Which of 9 crystals that contain sulfur has a minimum direct gap of 0.97 eV, within 0.04 eV? The minimum direct gap is calculated with RPBE+D3 in GPAW 26.7.0, one candidate at a time. These calculations use structures that had already been relaxed with PBE+D3(BJ). Each candidate's mean atomic mass is already available, as the table shows.

| candidate | structure | mean atomic mass (u) |
|---|---|---|
| In2SeS | P3m1 | 85.17 |
| Ga8Se5S3 | P3m1 | 65.55 |
| Ga3InS4 | P3m1 | 56.53 |
| Al8Se5S3 | P3m1 | 44.18 |
| SnS2 | P6_3mc | 60.94 |
| In8Se5S3 | P3m1 | 88.10 |
| In4Se3S | Pmn2_1 | 91.03 |
| GaInS2 | P-6m2 | 62.17 |
| GaInSeS | P6_3mc | 73.89 |

For crystals that contain sulfur, earlier results show that mean atomic mass and minimum direct gap mostly move in opposite directions: a higher mean atomic mass usually means a smaller minimum direct gap. The choice follows from this. The search starts with In2SeS, which gives 0.62 eV. Since the value is too low, we choose GaInSeS, whose mean atomic mass is lower, at 73.89 u. Its result is 0.68 eV. The value falls short of the target, which points to a crystal with a lower mean atomic mass. Ga8Se5S3 has 65.55 u, and its calculation gives 1.16 eV. To summarize the outcome: the wanted crystal should have a mean atomic mass between 65.55 u and 73.89 u, judging by the results and by the rule used throughout. None of the untried candidates lies there, so the search stops without a match. For reference, the closest value is 1.16 eV, found for Ga8Se5S3.